Calculations with PBE in Quantum ESPRESSO are used to determine the share of Ga replaced by In at which the mean nearest-neighbour distance of AlGa3O6 (R3) comes to 1.92 Å, within a tolerance of 0.01 Å. For this question we are restricted to runs at 0, 33.3, 66.7 and 100 %.

Starting at 100 %, we obtain 2.01 Å.

With the first setting at the end of the range giving a value that is too high, there is only one direction left in which to look. The search therefore continues with 66.7 %, which yields 1.97 Å.

From the last two points, a straight line hits the target at about 25 %. Running at 33.3 %, as close as the settings allow, yields 1.95 Å.

Since the value moved toward the target but fell short, we go on to 0 % and obtain 1.92 Å.

That is within the tolerance around the target of 1.92 Å, which brings the search to an end.